### Search over biaxial strain in the (100) plane for the target mean nearest-neighbour distance of ZrHf2TiSe8 (P2)

This search looks for the biaxial strain in the (100) plane at which the mean nearest-neighbour distance of ZrHf2TiSe8 (P2) comes to 2.605 Å, within 0.001 Å, using r2SCAN+D3(BJ) in VASP 6.6.1. The available runs cover -1.6, -0.8, 0, +0.8 and +1.6 % and no other settings.

We start at 0 % and obtain 2.613 Å. Because stretching a crystal usually moves its atoms apart, a result that is too high points to -1.6 % as the next setting. That run gives 2.600 Å. A linear estimate from the last two runs puts the target near -0.98 %. We run at -0.8 %, the closest available setting, and obtain 2.606 Å. The target of 2.605 Å is met within the tolerance, so no further run is needed.